# Searching among crystals of two elements for a crystal with a chosen density

The aim is to find which of 17 crystals of two elements has a density of 5.5 g/cm³, within 0.4 g/cm³, calculating one candidate at a time with PBE in the unnamed code. The mean atomic mass is already known for each candidate and is listed below.

\begin{tabular}{lr}
\hline
candidate & mean atomic mass (u) \\
\hline
NaH (Cmcm) & 12.00 \\
Cd3I (Cu3Au type) & 116.03 \\
HfSi4 (P6/mmm) & 58.17 \\
AlCo (WC type) & 42.96 \\
WSi2 (P6\_422) & 80.00 \\
Ni2Pt (P-6m2) & 104.16 \\
TaAs (P6/mmm) & 127.94 \\
WTe (rock salt) & 155.72 \\
NaBe2 (cubic Laves) & 13.67 \\
MoSb3 (Cu3Au type) & 115.31 \\
B2Bi3 (R-3m) & 129.71 \\
Cs3Cl2 (Pm-3m) & 93.93 \\
ScGa4 (P4/mmm) & 64.77 \\
LiCl (CsCl type) & 21.20 \\
BaCu3 (Cu3Au type) & 81.99 \\
MnCu5 (P4/mmm) & 62.11 \\
Ge2Sn3 (I4/mmm) & 100.28 \\
\hline
\end{tabular}

Earlier results for crystals of two elements show that those with a higher mean atomic mass mostly have a higher density. This guides the choice among the candidates.

The first candidate is TaAs, with a density of 10.5 g/cm³. Since the result is above the target, ScGa4 is chosen next for its lower mean atomic mass of 64.77 u. Its result is 5.3 g/cm³. With this result the crystal that was looked for has been found.